In this exercise we search among 10 crystals of space group P-1 for one whose formation energy is -0.9504 eV/atom within 0.0900 eV/atom. Each candidate is calculated in turn with PBEsol in VASP. Earlier calculations give the mean nearest-neighbour distance of each candidate, as listed in the table below.

```
candidate    mean nearest-neighbour distance (Å)
RbIn2AgBr8                                 2.705
Zr7N4O8                                    2.095
HfTa2WO8                                   2.018
Zr7P4O8                                    2.193
LiMn3CrO8                                  1.919
ZrTa8Nb                                    2.826
Zr7As4O8                                   2.206
Ta2NbWSe8                                  2.527
PdPtSe2S2                                  2.283
Ba3Ge2B6O16                                1.601
```

The search is guided by a trend seen in earlier results for crystals of space group P-1. In these, the ones with a larger mean nearest-neighbour distance mostly have a higher formation energy as well. The first candidate is LiMn3CrO8, and its formation energy comes out as -1.8510 eV/atom. This is too low, so we turn to a crystal with a larger mean nearest-neighbour distance: Zr7P4O8, whose mean nearest-neighbour distance is 2.193 Å. It gives -2.4030 eV/atom. This time the rule of thumb fails: Zr7P4O8 lies further from the target than before, so the mean nearest-neighbour distance cannot be all that counts. The search continues. We are below the target and therefore move to a larger mean nearest-neighbour distance. For RbIn2AgBr8, at 2.705 Å, we find -0.9970 eV/atom. With this result the search ends, since the crystal matches the target of -0.9504 eV/atom.